The question here is at which biaxial strain in the (100) plane the minimum direct gap of BaTiO3 (Amm2) reaches 2.743 eV, within 0.040 eV. I answered it with PBE calculations in PySCF. The structures used here had previously been relaxed with PBEsol. Only a fixed set of settings could be run, namely -2, -1, 0, +1 and +2 %.

I began at 0 %, which gave 2.520 eV.
As the result was below the target and its direction of change was not yet known, I tried -2 % next and obtained 2.086 eV.
A linear estimate from the last two results puts the target near +1.0 %. I used the closest available setting, +1 %, which gave 2.730 eV.
Since this value lies within the tolerance, no further runs were needed, and the search took three runs in total.